At what pressure does the minimum direct gap of YCl3 (P6_3/m) come to 4.69 eV, within a tolerance of 0.01 eV? This is settled by calculations at the r2SCAN level in VASP 6.6.1. Calculations are, however, available only at 0, 1, 2 and 3 GPa, so the answer must be drawn from these settings alone.

A first calculation at 0 GPa produces 4.50 eV.

At the extreme setting tried first, the value came out too low. This leaves only the settings on one side of it, and of these 1 GPa is the next to be tried, yielding 4.60 eV.

A straight line through the last two runs reaches the target at about 1.9 GPa. The nearest available setting is 2 GPa, which gives 4.65 eV.

Taking the last two results to lie on a straight line gives an estimate of about 2.8 GPa, and the run is made at the nearest available setting, 3 GPa. It gives 4.68 eV.

This falls within the tolerance, and the search concludes after four runs.

The calculations just described are summarised, run by run and in the order performed, in the following table.

```json
[
  {"pressure (GPa)": 0, "minimum direct gap (eV)": 4.50},
  {"pressure (GPa)": 1, "minimum direct gap (eV)": 4.60},
  {"pressure (GPa)": 2, "minimum direct gap (eV)": 4.65},
  {"pressure (GPa)": 3, "minimum direct gap (eV)": 4.68}
]
```